**Tuning the density of SrHfZn6Ge3 (P-6) by biaxial strain in the (0001) plane**

The task is to locate the biaxial strain in the (0001) plane for which the density of SrHfZn6Ge3 (P-6) equals 7.10 g/cm³, with a tolerance of 0.01 g/cm³. All runs use PET-OMat-S in UPET 0.3.1. Calculations are available only at -0.8, 0, +0.8 and +1.6 %, so the question can be answered only for these settings.

The first run, at +1.6 %, gives 7.03 g/cm³. As the result is too low and stretching a crystal usually lowers its density, the search moves to +0.8 %. That run gives 7.10 g/cm³. In total two runs were needed, as this result falls within the tolerance.